**A target Young's modulus among crystals that contain lead**

The aim of this search is to find which of 10 crystals that contain lead has a Young's modulus of 198.1 GPa, within 6.0 GPa. The Young's modulus is calculated with PBEsol in Quantum ESPRESSO 7.5 for one candidate at a time. The mean nearest-neighbour distance of each candidate, known from earlier calculations, is listed in the table below.

| candidate | structure | mean nearest-neighbour distance (Å) |
|---|---|---|
| Hg3PbTe4 | P-43m | 2.88 |
| Pb2SeS | C2/m | 2.98 |
| PbZrO3 | cubic perovskite | 2.24 |
| GeSnPb2 | P-4m2 | 2.80 |
| BaPb | Cmcm | 3.37 |
| Pb4TeS3 | Pm-3m | 3.03 |
| Na2CdPb | F-43m | 3.18 |
| Sc3PbC | Pm-3m | 2.44 |
| NaPb3 | Cu3Au type | 3.43 |
| PbSb2O6 | P-31m | 2.07 |

Among crystals that contain lead, earlier results show that those with a larger mean nearest-neighbour distance mostly have a lower Young's modulus. This trend guided the choice of candidates.

The first candidate is BaPb, and its Young's modulus comes out as 36.3 GPa.

The value falls short of the target, and the search therefore moves to a smaller mean nearest-neighbour distance. For PbZrO3, with a mean nearest-neighbour distance of 2.24 Å, the result is 212.7 GPa.

A linear estimate from the two most recent results places the target near a mean nearest-neighbour distance of 2.33 Å. Among the crystals left, Sc3PbC, with 2.44 Å, is closest and yields 198.3 GPa.

Since this lies within the tolerance, the crystal in question is the one sought, and the search stops after three runs.